**Finding a crystal with a set formation energy among crystals of four elements**

Among 10 crystals of four elements, I am looking for one with a formation energy of −0.45 eV/atom, within 0.10 eV/atom. I calculate the formation energy one candidate at a time with r2SCAN in the unnamed code. The following table lists the known mean atomic mass for each candidate.

\begin{tabular}{lrr}
\hline
candidate & structure & mean atomic mass (u) \\
\hline
Ni4CuSn2Sb & I4/mmm & 82.2 \\
TaGaCd2Bi4 & Pmm2 & 163.9 \\
SrSn2PbO6 & Pmm2 & 62.8 \\
TiNbAl5W & P4/mmm & 57.4 \\
ZrTaSiN & R3m & 78.6 \\
La3Eu3Ga2O10 & Fmm2 & 65.1 \\
Sc2ZnPbO6 & P-6m2 & 45.8 \\
ZnAlInO4 & R3m & 38.7 \\
MgZnCd2O4 & Amm2 & 47.3 \\
Si3GeN4O2 & P1 & 24.5 \\
\hline
\end{tabular}

Earlier results for crystals of four elements indicate that the formation energy tends to be higher when the mean atomic mass is higher, so I chose candidates with this in mind.

First I calculated La3Eu3Ga2O10, and the formation energy is −2.91 eV/atom. The value is below the target. I therefore chose TaGaCd2Bi4, with its higher mean atomic mass of 163.9 u, and got 0.36 eV/atom. The value is above the target. I therefore chose Ni4CuSn2Sb, with its lower mean atomic mass of 82.2 u, and got 0.28 eV/atom. Since the result is too high, I moved to ZrTaSiN, whose mean atomic mass is lower at 78.6 u. The result is −0.82 eV/atom. None of my four runs produced the crystal I was after. The results and the search rule place its mean atomic mass between 78.6 u and 82.2 u, and no untried candidate on my list has a value there. The closest was ZrTaSiN, with −0.82 eV/atom.